### Which biaxial strain in the (001) plane gives SnO2 (rutile) the wanted density

PBE+D3(BJ) calculations in CP2K 2026.2 are used to find the biaxial strain in the (001) plane that gives SnO2 (rutile) a density of 6.521 g/cm³. A result within 0.010 g/cm³ counts as a match. Only -1, 0, +1 and +2 % can be used as settings.

At 0 %, the first result is 6.617 g/cm³. A value that is too high calls for a change of setting. It is known that stretching a crystal usually lowers its density. This points to +2 %. With +2 %, the value is 6.436 g/cm³.

A linear estimate from the last two runs puts the target near +1.1 %. The run is made at +1 %, the closest available setting. The result is 6.527 g/cm³. This is within the tolerance of the target. The search ends.